# Finding the pressure that gives ReMo3S8 (P-6m2) the wanted lattice parameter c

The question was which pressure brings the lattice parameter c of ReMo3S8 (P-6m2) to 24.05 Å, give or take 0.05 Å. I answered it with PBE+D3(BJ) runs in the unnamed code. Keep in mind that the settings are limited to 0, 1.5, 3 and 6 GPa.

First I tried 6 GPa. The result was 22.92 Å. The value is too low. From physics, pressure usually shortens the lattice parameters. So the next run uses 3 GPa. The result is 23.33 Å. Right direction, not far enough. I moved on to 1.5 GPa, and got 23.62 Å. A straight line through the two latest results hits the target near -0.7 GPa. The nearest setting is 0 GPa, and there the result was 24.02 Å. This lies within the tolerance of the target. The search took four runs.